## Dependence of the band gap of CaC2 (I4/mmm) on pressure

Calculations with HSE06@PBE, performed in GPAW, were used to establish at which pressure the band gap of CaC2 (I4/mmm) came to 1.56 eV within a tolerance of 0.04 eV. The crystal structures had been relaxed beforehand with PBEsol. Only the settings 0, 5, 10 and 15 GPa were accessible to the calculations.

At 0 GPa, the initial calculation yielded 2.44 eV.

Because the opening run sat at an extreme of the range and its result exceeded the target, the search continued from the one side left open. Setting 10 GPa was tried next and yielded 1.82 eV.

A linear estimate from the last two runs placed the target near 14.2 GPa. The run was made at the closest available setting, 15 GPa, and gave 1.57 eV.

This met the target of 1.56 eV within the tolerance, and no further runs were made.